To establish the biaxial strain in the (010) plane at which the volume per atom of ZnHg2Te3 (Imm2) equaled 30.99 Å³ to within 0.04 Å³, a series of LDA calculations was run in VASP. Only the settings -0.75, 0, +0.75 and +1.5 % were available for the calculations.

We started at 0 % and obtained 31.26 Å³. It is known that stretching a crystal usually gives it more volume. As the current value was too high, −0.75 % was tried next and yielded 31.00 Å³. With this value within the tolerance, the search ended.